Using VASP 6.6.1 at the LAK level, we search for the pressure at which BeAl (WC type) attains a lattice parameter c of 3.91 Å, to within 0.01 Å. The settings considered here are limited to 0, 4, 8, 12 and 16 GPa.

The first calculation, at 0 GPa, gives 4.07 Å. The present value is too high. Because pressure usually shortens the lattice parameters, the appropriate next setting is 4 GPa, and this yields 4.00 Å. A straight line through the last two runs reaches the target at approximately 9.1 GPa. The nearest available setting, 8 GPa, gives 3.95 Å. A linear estimate from the two latest runs gives approximately 11.2 GPa. Running at the nearest available setting, 12 GPa, yields 3.91 Å. As this matches 3.91 Å within the tolerance, the procedure is complete after four runs.